Which biaxial strain in the (10-10) plane gives Li4NCl (R-3m) a minimum direct gap of 1.950 eV? The tolerance is 0.010 eV. Runs with PBEsol in FLEUR settle this. Only the settings -1.5, 0, +1.5 and +3 % are available for runs.

Run one is at +3 %. It gives 1.729 eV. The opening run used the extreme setting at one end. Its value lay below the target. The remaining candidates all lie on one side of it. Of these, +1.5 % comes next. It yields 1.825 eV.

By a linear estimate, the target lies near -0.5 %. The next run uses 0 %, which is nearest. It gives 1.920 eV. The value moved toward the target without reaching it. The next setting is -1.5 %. It yields 1.986 eV. No available setting meets the target of 1.950 eV. The two neighbouring settings -1.5 % and 0 % bracket it. Both results fall outside the tolerance. The nearest is 0 %, which gives 1.920 eV. Linear interpolation puts the target near -0.7 %.